For Y4AlPd4Bi (P4/m), I'm looking for the strain along [100] under uniaxial stress that gives a density of 7.60 g/cm³ ± 0.01 g/cm³, using PBE in Quantum ESPRESSO. The settings we could run are -3, -1.5, 0, +1.5 and +3 %. Nothing in between was computed.

The first calculation, at +1.5 %, gives 7.51 g/cm³.

Stretching a crystal usually lowers its density. Given that the value is too low, -1.5 % is the sensible next setting, and it gives 7.57 g/cm³.

Drawing a straight line through the last two results puts the target near -3.0 %. I ran the nearest setting, -3 %, and got 7.60 g/cm³.

This one is inside the tolerance, and the search ends with three runs.